We have been determining, by calculation with PET-OMAD-S in UPET, which share of Ge replaced by Pb gives ScTaGe4 (F222) a mean nearest-neighbour distance of 2.660 Å to within 0.020 Å. Our runs are restricted to 0, 25, 50, 75 and 100 %, which means any answer must come from among these points.

We began at 100 % and obtained 2.974 Å. After the first run, made at an extreme of the range, came out too high, the direction of the search was fixed, and the following run at 75 % produced 2.891 Å.

A linear estimate from the latest two points places the target at roughly 5 %, and the run at the nearest setting, 0 %, returned 2.670 Å. That is close enough to the target of 2.660 Å, and no further runs were needed.